### Tuning the band gap of GaInSe2 (P-3m1) by adjusting the number of layers

For GaInSe2 (P-3m1), the aim is a band gap of 0.667 eV within 0.050 eV. The number of layers is varied, and each setting is calculated with PBE+D3(BJ) in VASP. Only the settings 1, 2, 3 and 4 layers were available for the runs.

The first run, at 2 layers, gives 1.040 eV. Because the value lies above the target and the direction is not yet known, we add a run at 1 layer. It yields 1.600 eV. Since the step increased the distance to the target, the next setting is 3 layers, on the other side. It gives 0.817 eV. Going further in the same direction, to 4 layers, gives 0.662 eV. The search is therefore complete after four runs.